### Selecting from crystals of space group P-3m1 by c-axis phonon-limited resistivity at 300 K

This search covers 11 crystals of space group P-3m1 and targets a c-axis phonon-limited resistivity at 300 K of 29.7 μΩ cm within 4.0 μΩ cm. The c-axis phonon-limited resistivity at 300 K is calculated for each candidate in turn, with r2SCAN in the unnamed plane-wave code.

For each candidate, the Drude plasma energy is already known from earlier calculations:

| candidate | Drude plasma energy (eV) |
|---|---|
| AuRhSn2 | 6.89 |
| Al3CoNi2 | 5.67 |
| Al3NiRu2 | 5.22 |
| Y3Mg2Sn | 2.47 |
| Al2Ni | 6.38 |
| ZrNb2C3 | 5.39 |
| Sc3Sb2S | 3.23 |
| Nb2Mo | 8.15 |
| TiAl | 4.52 |
| YAl2Si2 | 4.73 |
| In3Rh2 | 5.58 |

Earlier results for crystals of space group P-3m1 show that those with a higher Drude plasma energy mostly have a lower c-axis phonon-limited resistivity at 300 K, which guides our choice among them.

Starting with YAl2Si2, we obtain a c-axis phonon-limited resistivity at 300 K of 114.5 μΩ cm. To bring the value down, the search moves to a higher Drude plasma energy and takes Nb2Mo (8.15 eV), which gives 9.1 μΩ cm. A straight line through the last two results puts the target at a Drude plasma energy of about 7.48 eV. The closest remaining candidate is AuRhSn2 (6.89 eV), which gives 24.5 μΩ cm. Drawing a straight line through the latest two results gives a Drude plasma energy of about 6.46 eV. We calculate Al2Ni (6.38 eV) and obtain 6.3 μΩ cm. The result for Al2Ni breaks the rule of thumb, a reminder that the Drude plasma energy is not the only factor. The search continues. Since the value falls short, we try ZrNb2C3, whose Drude plasma energy is lower at 5.39 eV. It gives 29.4 μΩ cm. The search ends here, since this crystal is the one that matches 29.7 μΩ cm.